## A target density among crystals that contain silicon

Task: find, among 14 crystals that contain silicon, a crystal whose density is 3.560 g/cm³ (tolerance 0.300 g/cm³). Method: PBE, program: VASP 6.6.1, one candidate per run.

The table below gives the known mean atomic mass of each candidate.

| candidate | structure | mean atomic mass (u) |
|---|---|---|
| Nd3Si2I | Cmmm | 102.6 |
| Si5P2 | C2 | 28.9 |
| TaSi2 | C2 | 79.0 |
| SiC2 | rutile | 17.4 |
| Li3Si | P6_3/mcm | 12.2 |
| Si7N | Cmc2_1 | 26.3 |
| TiIrSi4 | P4/mmm | 58.7 |
| NiSi | P2_13 | 43.4 |
| Si2B3 | P-3m1 | 17.7 |
| W2Si3 | Cmmm | 90.4 |
| Si4Cl | Pm-3m | 29.6 |
| Ta2Si2Ge | Cm | 98.1 |
| Si2GeP3 | R-3m | 37.0 |
| Si3Cl2 | P6mm | 31.0 |

In earlier results for crystals that contain silicon, the mean atomic mass and the density mostly rise together: a higher mean atomic mass, a higher density. This trend guides the search among the candidates. The search begins with Si3Cl2, which gives 2.270 g/cm³. Too low. Next is a crystal with a higher mean atomic mass, namely NiSi (43.4 u), which gives 6.249 g/cm³. The linear estimate from the last two results is a mean atomic mass of about 35.0 u. The closest remaining candidate is Si2GeP3, at 37.0 u, which gives 3.545 g/cm³. The tolerance is met, and the search ends with this crystal.